The aim is to find the share of Sn replaced by Pb at which the longitudinal speed of sound of SnTe (rock salt) reaches 3.392 km/s, within 0.030 km/s. This is determined with PBE calculations in Quantum ESPRESSO. Runs are available at 0, 25, 50, 75 and 100 % and at no intermediate or further settings.

The run at 50 % is the first and gives 3.241 km/s.

Too low a value was obtained. With only one run the direction is unknown, so a second one is done at 100 %. It gives 3.009 km/s.

From the last two runs, a linear estimate gives roughly 17 %. The next run is therefore at 25 %, the nearest possible setting, and gives 3.382 km/s.

This meets the target within the tolerance. The search stops here, with three runs made in total.

The runs described above are listed in the following table in order of execution.

```
share replaced (%)  longitudinal speed of sound (km/s)
50                                               3.241
100                                              3.009
25                                               3.382
```